At which uniaxial strain along z does the energy above the undeformed crystal of HfN (rock salt) reach 8.7 meV/atom, within 0.9 meV/atom? We answer this with r2SCAN calculations in the unnamed plane-wave code. The available runs cover +0.5, +1, +1.5, +2, +2.5 and +3 % and no other settings.

The search begins at +0.5 %, which gives 0.5 meV/atom. Setting +1 % is tried next and gives 2.1 meV/atom. The choice follows from the last result being too low, since the energy rises as the crystal is deformed further.

Since the last step fell short, we go on to +1.5 %, which returns 4.7 meV/atom. The last step went the right way but not far enough, so we continue to +2 %. It gives 8.1 meV/atom. This is within the tolerance, so the search stops here.